This section describes a search among 14 crystals of space group R-3 for a density of 11.1 g/cm³, with a tolerance of 0.2 g/cm³. Calculations are performed with PET-OMAD-S in UPET, one candidate at a time. The mean atomic mass of each candidate is already known and is listed in the following table.

```
candidate  mean atomic mass (u)
CaSnB2O6                  27.64
Ru3WO8                    51.25
Pd2PtTe6                 130.39
AgSbO3                    55.53
AgBiO3                    72.97
Li2MoGeO6                 27.85
Li8TiO6                   13.29
NbAl10W                   45.55
MgNiO3                    26.20
CdSnO3                    55.82
NbAl10Mo                  38.22
CaSnO3                    41.36
La2ZnNiS6                 59.43
CuAu5Sn6                 146.72
```

Earlier results for crystals of space group R-3 show that those with a higher mean atomic mass mostly have a higher density. This is used to guide the choice of candidates. The first candidate is Pd2PtTe6, for which a density of 9.1 g/cm³ is obtained. The last result falls short of the target. A candidate with a higher mean atomic mass is therefore calculated: CuAu5Sn6 (146.72 u), which yields 11.2 g/cm³. This is within the tolerance around the target of 11.1 g/cm³, so this crystal is the one sought. The search is ended after two runs.